Calculations with PBE, performed with GPAW, are used to establish at which strain along [100] under uniaxial stress the transverse strain of Rb2Sn2O5 (P4/mmm) comes to -0.9 % within 0.1 %. The settings open to calculation are restricted to -2.4, -1.2, +1.2 and +2.4 %.

The search is begun at -2.4 %, where 1.0 % is obtained.

The value obtained so far is too high. Since a crystal that is stretched in one direction usually shrinks across it, the next run is made at +1.2 %, which gives -0.5 %.

From a straight line through the two most recent results, the target is expected at about +2.2 %. At +2.4 %, the closest setting available, -0.9 % is obtained.

With this result the target of -0.9 % is reached within the tolerance, and the search is ended.

All runs described in the preceding paragraphs are collected in the following table, in the order in which they were performed.

| strain (%) | transverse strain (%) |
|---|---|
| -2.4 | 1.0 |
| 1.2 | -0.5 |
| 2.4 | -0.9 |